# Adjusting strain along [001] under uniaxial stress to set the band gap of Al3InSb4 (Amm2)

The question was at which strain along [001] under uniaxial stress the band gap of Al3InSb4 (Amm2) reached 0.61 eV, within 0.01 eV. It was answered with PBE calculations in GPAW with local orbitals. Runs were available for -1, 0, +1 and +2 %, and only for these.

The run at 0 % came first and yielded 0.70 eV.

Too high so far. The direction could not be told from one run, so a run at +2 % was added, which gave 0.60 eV.

The search ended here, since the result was within the tolerance.